Among 9 crystals that contain boron, we seek one whose minimum optical phonon frequency is 479.31 cm⁻¹, within 10.00 cm⁻¹. Calculations with r2SCAN in the unnamed code check the candidates one at a time. The volume per atom of every candidate is already known from earlier calculations. Here they are.

```
candidate  structure  volume per atom (Å³)
MoB2          P6/mmm                  8.74
ThVB4           Cmmm                 10.95
NbB2          P6/mmm                  9.23
VB2           P6/mmm                  7.75
TaB2          P6/mmm                  9.11
LiAgB2S4         I-4                 15.52
LaB2          I4/mmm                 19.35
GaB2Sb3         P3m1                 21.42
Al2GaB3N6       P3m1                  8.33
```

For crystals that contain boron, earlier results point one way. When the volume per atom is larger, the minimum optical phonon frequency is mostly lower. That helps decide which candidate to try.

1. We start with LaB2. The result is 124.23 cm⁻¹.
2. Too low. Al2GaB3N6 has a smaller volume per atom, namely 8.33 Å³, so it comes next. It gives 110.15 cm⁻¹.
3. The result for Al2GaB3N6 moved away from the target, against the rule of thumb. So the volume per atom is not all that counts. The search goes on. To bring the value up, we need a smaller volume per atom. VB2 has 7.75 Å³ and gives 479.48 cm⁻¹.

That matches the target of 479.31 cm⁻¹. The search ends here, after three runs.